At which biaxial strain in the (10-10) plane does the density of states near the Fermi level of ZrMoN2 (P-6m2) reach 0.32 states/eV per atom, within 0.01 states/eV per atom? To answer this, we ran r2SCAN calculations in VASP 6.6.1. Keep in mind that results exist only at -2, -1, 0, +1 and +2 %.

The search begins at −1 %, with a result of 0.40 states/eV per atom. Too high so far. To see which way the value moves, we add a run at −2 %, which gives 0.44 states/eV per atom. Drawing a straight line through the last two results puts the target near +1.0 %. The nearest setting we can use is +1 %, with a result of 0.32 states/eV per atom. That counts as a match for the target, and the search ends here after three runs.